### Screening arsenic-doped crystals that contain selenium by maximum gap near the Fermi level

The aim is a crystal with a maximum gap near the Fermi level of 0.7 eV, within 0.1 eV, chosen from 12 arsenic-doped crystals that contain selenium. Candidates are calculated one by one with HSE06 in the unnamed code.

I start from the change in volume per atom of the candidates, which is known from earlier calculations:

```
candidate    crystal structure                      defect  change in volume (%)
Ga4CdSb4Se                 R3m  As-doped, cell of 40 atoms                 -0.21
Mg2Zn2HgSe5              I-4m2  As-doped, cell of 50 atoms                  0.30
BiSeO                   I4/mmm  As-doped, cell of 30 atoms                  0.10
Bi2SeO2                 I4/mmm  As-doped, cell of 45 atoms                  0.56
BaAl2Se2S2                Cccm  As-doped, cell of 28 atoms                  0.82
Sr5TeSe4                  I4/m  As-doped, cell of 40 atoms                  0.32
Mg3Pb4Se4S3                R3m  As-doped, cell of 42 atoms                 -0.49
Mg2GaCuSe4               I-42m  As-doped, cell of 40 atoms                  0.24
ZnAg2GeSe4                 I-4  As-doped, cell of 32 atoms                 -0.16
ZnCu2GeSe4               I-42m  As-doped, cell of 32 atoms                 -0.18
ZnCd6Se3S4                 R3m  As-doped, cell of 42 atoms                  0.58
Cu3PSe4                  I-42m  As-doped, cell of 32 atoms                  1.01
```

I rely on a pattern seen earlier for arsenic-doped crystals that contain selenium: those with a larger change in volume per atom mostly show a larger maximum gap near the Fermi level. My first choice is As-doped Mg3Pb4Se4S3, with a result of 0.5 eV. Too low, then. I move to As-doped Ga4CdSb4Se, whose change in volume per atom is larger at -0.21 %, and get 0.8 eV. This is near enough to 0.7 eV, and I take this crystal as the one sought.